Which biaxial strain in the (001) plane puts the mean nearest-neighbour distance of ScAl (CsCl type) at 2.8996 Å, within 0.0020 Å? Calculations with PET-OMAD-S in UPET 0.3.1 settle it. Runs are only available at -2.4, -1.2, 0, +1.2 and +2.4 %.

First run at 0 %, result 2.8961 Å.

Stretching a crystal usually moves its atoms apart. With the current value too low, that points to +1.2 %, and the run there gives 2.9042 Å.

Neither 0 % nor +1.2 % gets within the tolerance of the target, although 2.8996 Å lies between their results and no setting exists between them. 0 % is closest with 2.8961 Å, and interpolating between the two gives about +0.5 %.